Picking one of the crystals that contain calcium by its longitudinal speed of sound

Out of 14 crystals that contain calcium, we wanted the one whose longitudinal speed of sound is 6.1 km/s, give or take 0.1 km/s. Each candidate was calculated in turn with PBEsol, using VASP 6.6.1.

Before starting, we already had the mean atomic mass for all candidates, given in the following table.

\begin{tabular}{lr}
\hline
candidate & mean atomic mass (u) \\
\hline
CaMg2AsN (P4/mmm) & 36 \\
CaCd2P2 (P-3m1) & 65 \\
BaCaLi2As2 (P-3m1) & 57 \\
CaSi2 (P4\_132) & 32 \\
Ca2PI (R-3m) & 60 \\
CaBe2N2 (P-3m1) & 17 \\
BaCaAlRuO6 (F-43m) & 40 \\
CaY2Se4 (P2/m) & 76 \\
CaCd3F8 (Pm-3m) & 44 \\
Ca3Ga3Ge2SnH3 (R3) & 50 \\
CaPbSe2 (P4/mmm) & 101 \\
CaMgSe2 (P4/mmm) & 56 \\
CaPbS2 (P4/mmm) & 78 \\
Ca3La3CdPb (R-3m) & 107 \\
\hline
\end{tabular}

A helpful pattern from earlier work on crystals that contain calcium is that those with a higher mean atomic mass mostly have a lower longitudinal speed of sound. We can use that to decide which candidate to try.

The search begins with CaCd2P2. Its longitudinal speed of sound is 4.8 km/s. This is less than the target, which points toward a lower mean atomic mass. Ca3Ga3Ge2SnH3, with 50 u, gives 4.8 km/s. That is too low, so the next candidate should have a lower mean atomic mass: CaSi2, with a mean atomic mass of 32 u. It gives 6.1 km/s. That is close enough to 6.1 km/s, so the search stops with this crystal.